Which of 12 crystals of space group R-3 has a minimum direct gap of 3.68 eV, within 0.10 eV? The minimum direct gap is calculated for one candidate at a time with r2SCAN in VASP. All structures used here had previously been relaxed with PBEsol.

Already available for all candidates is the mean atomic mass, listed here:

| candidate | mean atomic mass (u) |
|---|---|
| Na2TaNbO6 | 42 |
| MgSnO3 | 38 |
| Ba2TaBiO6 | 76 |
| CdTiO3 | 42 |
| La2TiZnO6 | 49 |
| Ba2Hf7S16 | 81 |
| MgGeO3 | 29 |
| MgTiBi2O6 | 59 |
| CaZnC2O6 | 23 |
| MgSiO3 | 20 |
| GaInO3 | 47 |
| TaNbAg2O6 | 59 |

In earlier results for crystals of space group R-3, mean atomic mass and minimum direct gap have mostly moved in opposite directions, a higher mean atomic mass going with a smaller minimum direct gap. This helps decide which candidate to try. First, MgTiBi2O6 is calculated. Its minimum direct gap is 2.94 eV. Since the value is too low, the search turns to a lower mean atomic mass, choosing La2TiZnO6 (49 u). It gives 3.50 eV. On a straight line through the two latest results, the target corresponds to a mean atomic mass near 46 u. Next is GaInO3, the closest of those left at 47 u. It gives 2.61 eV. With GaInO3, the value moved the wrong way despite the rule of thumb, showing that the mean atomic mass alone does not decide the outcome. The search continues from here. To bring the value up, a crystal with a lower mean atomic mass is chosen: MgGeO3, at 29 u. It gives 4.81 eV. A linear estimate places the target at a mean atomic mass of about 38 u. The nearest candidate still available is MgSnO3, with 38 u, and its result is 3.70 eV. With this result the target is met, and the search among the crystals is complete.